Matching a target defect formation energy within aluminium vacancies

The question here is which of 13 aluminium vacancies has a defect formation energy of 8.75 eV, within 0.30 eV. We calculate the defect formation energy for one candidate at a time with MACE-MPA-0 in MACE 0.3.16.

From previous calculations, we already know the outward shift of the neighbours of every candidate. They are listed below.

```
candidate,crystal structure,defect,mean outward shift of neighbours (Å)
Y2AlSi2,Immm,"Al vacancy, +1.5% biaxial strain in the (001) plane, cell of 34 atoms",-0.042
Al,P6_3/mmc,"Al vacancy (site 2 of 2), cell of 47 atoms",-0.037
MnAlGe,P4/nmm,"Al vacancy, cell of 23 atoms",-0.020
Al4GaInN6,Cm,"Al vacancy (site 4 of 4), cell of 35 atoms",0.225
AlGaCu2O4,P-3m1,"Al vacancy, cell of 31 atoms",0.160
AlN,wurtzite,"Al vacancy, −0.5% biaxial strain in the (0001) plane, cell of 35 atoms",0.213
AlInS3,R-3,"Al vacancy, cell of 29 atoms",-0.066
Al8Mo3,C2/m,"Al vacancy (site 1 of 4), cell of 32 atoms",-0.046
GaAlAs2,P3m1,"Al vacancy, −0.8% biaxial strain in the (0001) plane, cell of 35 atoms",-0.256
ScAl3In2N6,P3m1,"Al vacancy (site 1 of 3), cell of 35 atoms",0.322
Sr5Al9,R-3m,"Al vacancy (3-fold site), cell of 27 atoms",-0.084
Na3LiAl4O8,C2,"Al vacancy (site 1 of 3), cell of 31 atoms",0.373
AlIn2N3,P3m1,"Al vacancy, cell of 23 atoms",0.351
```

Earlier results for aluminium vacancies show that those with a larger outward shift of the neighbours mostly have a higher defect formation energy. We use that to pick the next candidate. First up is the Al vacancy in AlInS3, with a defect formation energy of 4.12 eV. Too low, so the next candidate should have a larger outward shift of the neighbours. We take the Al vacancy in AlGaCu2O4 (0.160 Å) and get 8.77 eV. This crystal meets the target of 8.75 eV within the tolerance, and the search ends.